The question is at which pressure the lattice parameter c of CaCuO2 (P4/mmm) reaches 2.926 Å, within 0.010 Å. Calculations with PBEsol in the unnamed plane-wave code are used to answer it. The accessible settings are limited to 0, 5, 10 and 20 GPa.

The first setting tried is 0 GPa. It gives 3.150 Å. Because pressure usually shortens the lattice parameters, the search can respond to a value that is too high in a definite way. It continues with 10 GPa. That run gives 3.025 Å. Fitting a straight line through the last two runs suggests about 17.9 GPa. At 20 GPa, the nearest available setting, the value is 2.930 Å. This result is within the tolerance. No further run is needed.